**Solution: choosing among crystals that contain carbon by bulk modulus**

Problem: which of 11 crystals that contain carbon has a bulk modulus of 107 GPa, to within 8 GPa? We calculate the bulk modulus with PET-MAD-S 1.6 in UPET, one candidate at a time.

Earlier calculations give the formation energy of each candidate, as listed in the table below.

```
candidate   structure  formation energy (eV/atom)
HfTi3P3C          R3m                       -1.13
Ta2Nb2CN3        P3m1                       -1.03
Zr3Ti3C2N4         Cm                       -1.67
Ga2InAg3C3      P-62m                        0.55
LaB2C2         P4/mbm                       -0.57
Si8GeSn6C          Cm                        0.31
Ge7C             Amm2                        0.40
NbMoSi3C5          Cm                        0.13
NbW3CN3          P3m1                       -0.42
TaWMo2C4        P-6m2                       -0.14
Zr5C2N3          R-3m                       -1.67
```

What we know from crystals that contain carbon is that a higher formation energy tends to come with a lower bulk modulus. The choice of candidates follows from this. For Zr5C2N3, the first crystal we calculate, the bulk modulus is 216 GPa. The value exceeds the target, so LaB2C2, with a higher formation energy of -0.57 eV/atom, comes next and gives 136 GPa. A straight line through the last two results puts the target at a formation energy of about -0.17 eV/atom. Of the crystals left, TaWMo2C4 comes nearest (-0.14 eV/atom), and it gives 262 GPa. Against the expected trend, TaWMo2C4 takes us further from the target. The formation energy alone does not decide the outcome, and we go on. We are above the target, which points to a higher formation energy. The next candidate is Ga2InAg3C3, with a formation energy of 0.55 eV/atom, and it gives 107 GPa. So this is the crystal we were looking for.